Among 9 crystals of space group C2/m, I want the one whose minimum direct gap comes to 1.966 eV within 0.100 eV. The minimum direct gap is calculated with r2SCAN+rVV10 in VASP, candidate by candidate. The structures were relaxed beforehand with PBEsol, not with the method used here.

The mean atomic mass of each candidate, known before the search:

```
candidate	mean atomic mass (u)
SiGe2SnO8	35.0
Ti2Ag5F13	44.1
Li4BrCl3	26.8
BaCa3O4	40.2
ZrHf2GeO8	54.1
ZrHf2TiO8	52.0
Sr3Nb4Pb3S16	68.0
Sc2S3	37.2
ScAlO3	24.0
```

Earlier results for crystals of space group C2/m show that those with a higher mean atomic mass mostly have a smaller minimum direct gap. I use this to choose the next candidate. I start with ZrHf2GeO8: 2.449 eV. Too high, so next a crystal with a higher mean atomic mass: Sr3Nb4Pb3S16, at 68.0 u. It gives 1.912 eV. This is the crystal sought. Search finished after two runs.